Share of Ge replaced by Si as a means of setting the lattice parameter a of PdGe (Pnma)

Calculations with PBEsol in GPAW are used to locate the share of Ge replaced by Si at which the lattice parameter a of PdGe (Pnma) reaches 5.659 Å to within 0.006 Å. Runs are limited to 0, 25, 50, 75 and 100 %, and no intermediate settings are available.

The first run, at 75 %, gives 5.642 Å.

The value falls short of the target. Since one run alone does not indicate the direction, we try 100 % next and obtain 5.593 Å.

The direction was wrong, so the search continues on the other side, at 50 %. It yields 5.672 Å.

Between the neighbouring settings 50 % and 75 % the result passes the target of 5.659 Å, but neither of them falls within the tolerance. Of the two, 50 % comes closest, with 5.672 Å. Interpolating linearly, the target would be reached at about 61 %.